Which pressure gives Cs2GePbI6 (P4/mmm) a volume per atom of 44.8 Å³, within 0.5 Å³? To find out, we calculate the volume per atom with PBE in VASP at several settings. We can carry out runs at 0, 1.5, 3 and 6 GPa and at no other settings.

The first run, at 0 GPa, gives 48.3 Å³. So far the value is too high. Physics gives a clear hint here: pressure lowers the volume per atom. Following that hint, we move to 3 GPa and obtain 42.1 Å³. By a straight-line estimate from the two latest runs, we need about 1.7 GPa. The closest setting is 1.5 GPa, which gives 44.7 Å³. The search is finished, since this value is close enough to 44.8 Å³. It took three runs.